## Search over biaxial strain in the (001) plane for a set volume per atom of Cu2B2SeS3 (C2)

The question is which biaxial strain in the (001) plane brings the volume per atom of Cu2B2SeS3 (C2) to 14.220 Å³, within 0.030 Å³. Calculations with PBEsol in the unnamed plane-wave code answer it. Runs are possible only at -2, -1, 0, +1 and +2 %.

The first run, at 0 %, gives 14.402 Å³. So far the result is too high. Since stretching a crystal usually gives it more volume, the next setting is -2 %. It gave 14.063 Å³. Fitting a straight line to the last two points puts the target at about -1.1 %. The run at -1 %, the nearest option, gives 14.231 Å³. The result lies within the tolerance. No further runs are needed.